For WTeSe (P6_3mc), the biaxial strain in the (0001) plane required to bring the strain normal to the plane to −0.30 %, within 0.09 %, was established by a series of PET-OMat-S+D3(BJ) calculations with UPET. The available settings are restricted to -1.5, -0.75, +0.75 and +1.5 %.

A first run at −1.5 % gave 0.97 %. The value obtained so far was too high. Since a crystal that is stretched in a plane usually gets thinner across it, the search moved to +0.75 %, which gave −0.31 %. Agreement within the tolerance was thereby reached after two runs, and the search was ended. Interpolation between the runs places a value of exactly −0.30 % at about +0.732 %.